**Search among crystals that contain scandium for a given volume per atom**

Sought: which of 12 crystals that contain scandium has a volume per atom of 23.29 Å³, within 0.60 Å³. The volume per atom is calculated with PBE in Quantum ESPRESSO 7.5, one candidate at a time. Each candidate's mean atomic mass is known from the start. The values are as follows.

```
candidate    structure  mean atomic mass (u)
ScSb         rock salt                  83.4
Y3ScIn4O12          R3                  48.1
ScAl2InN4         P3m1                  33.7
YSc2AlN4        P4/mmm                  32.7
Sc6BiSb          P-6m2                  75.1
Sc2GeTe2Se2       Imm2                  82.2
LaYSc2O6        P4/mmm                  41.4
Sc3Ga2InN6        C2/m                  39.4
ScInN2              Cm                  46.9
YSc4Ga2InN8       C222                  39.7
Sc3AlInN5           Cm                  34.7
ScCl2         fluorite                  38.6
```

Among crystals that contain scandium, a higher mean atomic mass has mostly gone with a larger volume per atom in earlier results. The choice is guided by this.

A first calculation, for ScAl2InN4, gives 12.91 Å³.

Too low. Next comes Sc6BiSb, whose mean atomic mass is higher (75.1 u). Result: 23.07 Å³.

This crystal is the one sought, and the search ends.